**Picking a crystal with a set formation energy from crystals that contain tin**

Here the task is to pick, out of 15 crystals that contain tin, one whose formation energy is −1.533 eV/atom, within 0.100 eV/atom. Each candidate is run separately with optB88-vdW in SIESTA.

For each candidate, the volume per atom is available from earlier calculations:

| candidate | structure | volume per atom (Å³) |
|---|---|---|
| AlCu6Sn | Pmm2 | 13.536 |
| Mg4SiGe2SnN8 | P1 | 12.473 |
| ZnCdSn2O4 | P4/mmm | 14.572 |
| GeSn4C3 | P3m1 | 20.007 |
| ZnSn2Se3 | I4/mmm | 25.999 |
| Si3Ge4Sn2C | Cm | 22.308 |
| ZrTiSiSnO8 | P-1 | 11.102 |
| Sn2Pb4P2O13 | Imm2 | 13.084 |
| CaZnSn2 | P4/mmm | 24.565 |
| GeSn3O8 | Cm | 14.065 |
| Si5Sn7 | C2 | 29.745 |
| Li2HgSnSe3S | Cm | 26.163 |
| Sr2ZrSnO6 | I4/m | 14.007 |
| SiSnPb2Sb4 | I-4 | 29.894 |
| Ga2NiSnO6 | P-6m2 | 11.689 |

Going by earlier results for crystals that contain tin, those with a larger volume per atom mostly have a higher formation energy. This guides which one to try.

First up is ZnSn2Se3, which gives −0.487 eV/atom. To bring the value down, GeSn4C3 is next, as its volume per atom is smaller (20.007 Å³). The result is 0.782 eV/atom. Here GeSn4C3 breaks the rule of thumb, moving away from the target, so more than volume per atom matters. Since the result is above the target, I picked ZrTiSiSnO8, with a smaller volume per atom of 11.102 Å³, and got −2.814 eV/atom. Drawing a straight line through the last two points, the target sits near a volume per atom of 14.274 Å³. The closest remaining candidate is GeSn3O8 at 14.065 Å³, which gives −1.479 eV/atom. GeSn3O8 meets the target with −1.479 eV/atom, after four runs.